For SrSc2SnO6 (R32), the pressure giving a mean nearest-neighbour distance of 2.0329 Å, to within 0.0020 Å, was sought through a series of calculations with PBE in GPAW. The available settings were limited to 0, 4, 8 and 12 GPa, and no runs were made at other values.

The first run, at 0 GPa, gave 2.0460 Å. 4 GPa was tried next and gave 2.0364 Å. It had been chosen because the value was too high and because pressure usually brings the atoms closer together. The last step had gone the right way but not far enough, so the next run was made further on, at 8 GPa. It gave 2.0274 Å. No setting met the tolerance. The target of 2.0329 Å fell between the results for the neighbouring settings 4 GPa and 8 GPa, yet both missed it. 4 GPa came closest, at 2.0364 Å. Linear interpolation between the two placed the target at about 5.6 GPa.

The runs described above are listed below in the order in which they were made.

| pressure (GPa) | mean nearest-neighbour distance (Å) |
|---|---|
| 0 | 2.0460 |
| 4 | 2.0364 |
| 8 | 2.0274 |